At which biaxial strain in its plane does the film height of InSbTe2Se (single layer) come to 6.74 Å, within 0.02 Å? This was determined from PBE calculations in VASP. It should be kept in mind that calculations are possible at 0, +1.5, +3 and +6 % and at no other settings.

The first run, at +6 %, gives 6.51 Å.

+3 % was taken next, giving 6.74 Å. This follows because the first run, made at an extreme setting, was too low, so only settings on one side were left.

The target of 6.74 Å is thus met within tolerance, and the search stops here.